Memo: pressure needed to reach a target mean nearest-neighbour distance for Si2C3 (R3m)

Target: a mean nearest-neighbour distance of 1.736 Å for Si2C3 (R3m), within 0.001 Å. The setting varied is pressure, and the mean nearest-neighbour distance is calculated with rev-vdW-DF2 using VASP. Only the following settings can be checked: 0, 1.5, 3 and 6 GPa.

The first run, at 0 GPa, gives 1.738 Å. At this stage the value is too high. Given that pressure usually brings the atoms closer together, 3 GPa is the setting to try. It returns 1.732 Å. On a linear estimate the target lies at about 1.0 GPa. Running at the nearest available setting, 1.5 GPa, yields 1.735 Å. This lies within tolerance of the target of 1.736 Å, and the search ends after three runs.